Using the unnamed code and PBEsol, we search for the biaxial strain in the (001) plane at which AlPO4 (I-4) reaches a band gap of 5.756 eV within 0.007 eV. Calculations are available only at the following settings: -2, -1, 0, +1 and +2 %.

We begin at +2 % and obtain 5.686 eV. Here the first result is too low, and it came from an extreme setting. That leaves settings on one side only. Taking +1 % next, we obtain 5.724 eV.

From a linear estimate based on the last two results, the target lies near +0.2 %. At 0 %, the closest setting, the result is 5.761 eV. We have reached the target of 5.756 eV within the tolerance, so we stop.

All of the runs discussed in the steps above are summarised in the table that follows, in the order they were made.

```
strain (%)  band gap (eV)
2                   5.686
1                   5.724
0                   5.761
```